This part of the data set asks at which biaxial strain in the (001) plane the band gap of AlGa2P3 (I-4m2) reaches 1.112 eV, within 0.020 eV. The answer comes from calculations with PBEsol in Quantum ESPRESSO 7.5. Within this data set, results can only be looked up at 0, +1, +2 and +3 %.

The first setting tried is 0 %, and the result is 1.472 eV. The first run used a setting at one end of the available range, and its value came out too high. Only settings on one side of it remain, so the next run uses +1 %. It gives 1.376 eV. Following a straight line through the two most recent runs, the target would be met at roughly +3.7 %. At +3 %, the nearest setting, the result is 1.117 eV. That meets the target: at +3 %, the result is 1.117 eV. The search took three runs.